Searching crystals of space group Imma that contain tungsten for a target formation energy

The task is to find, among 10 crystals of space group Imma that contain tungsten, a crystal whose formation energy is -0.1556 eV/atom within 0.0200 eV/atom. Each candidate is calculated in turn with PBE, using CP2K. Known values of the mean atomic mass for the candidates are listed here.

\begin{tabular}{lr}
\hline
candidate & mean atomic mass (u) \\
\hline
HfVW & 137.8 \\
HfMnW & 139.1 \\
W2Si3Ge & 87.4 \\
TaW & 182.4 \\
WSnS4 & 71.8 \\
HfWC2 & 96.6 \\
HfCrW & 138.1 \\
WMo & 139.9 \\
RuW & 142.5 \\
HfTaW & 181.1 \\
\hline
\end{tabular}

Among crystals of space group Imma that contain tungsten, a higher mean atomic mass mostly goes with a higher formation energy, as earlier results show. The search uses this to pick candidates.

The calculation for W2Si3Ge, the first candidate, gives -0.2052 eV/atom. Too low, so we move to a higher mean atomic mass. For HfVW, with 137.8 u, the result is -0.1476 eV/atom. This crystal is the one sought, and the search ends.